Cd3Te2Se (P3m1) and pressure: a step-by-step search for a wanted mean nearest-neighbour distance

Our question is at what pressure the mean nearest-neighbour distance of Cd3Te2Se (P3m1) reaches 2.72 Å, allowing a tolerance of 0.01 Å. To answer it, we run calculations with PET-MAD-S 1.6 in UPET 0.3.1. Only 0, 1.5, 3, 4.5 and 6 GPa are available as settings for the runs, and any answer must be chosen from among them.

Our first calculation, at 0 GPa, yields 2.75 Å. Since the result so far is too high and since pressure usually brings the atoms closer together, the sensible next step is 3 GPa. Running it gives 2.69 Å. A linear estimate from the last two runs points to roughly 1.5 GPa. The nearest setting we can use is 1.5 GPa, which gives 2.72 Å. The result lies within the tolerance, which means the search is finished. Reaching 2.72 Å took three runs.